At what pressure does the lattice parameter c of HfTe2 (CdI2 type) reach 6.34 Å, to within 0.01 Å? We answer this with calculations using PBE+D3(BJ) in GPAW 26.7.0. We are restricted to the settings 0, 2, 4, 6 and 8 GPa, and no other runs can be performed.

A first calculation at 0 GPa yields 6.54 Å. So far the value is too high. Since pressure usually shortens the lattice parameters, the next setting should lie on the side that corrects this, and we therefore try 2 GPa, which gives 6.41 Å.

The straight line through the two latest runs meets the target at about 3.1 GPa. Taking the nearest available setting, 4 GPa, we find 6.34 Å. This is within the tolerance of the target, so the search ends here.